### Density of FeNi (P4/mmm) as a function of biaxial strain in the (001) plane

At which biaxial strain in the (001) plane does the density of FeNi (P4/mmm) come to 8.36 g/cm³, within 0.01 g/cm³? Calculations with SevenNet-l3i5, performed in SevenNet, are used to answer this. Only the following settings can be evaluated: -2, -1, 0, +1 and +2 %.

The starting point is 0 %. The result there is 8.45 g/cm³. At this stage the result is too high. It is known that stretching a crystal usually lowers its density. The search therefore moves to +2 %, where the value is 8.36 g/cm³. The result agrees with the target of 8.36 g/cm³ within the tolerance, so no further runs are needed.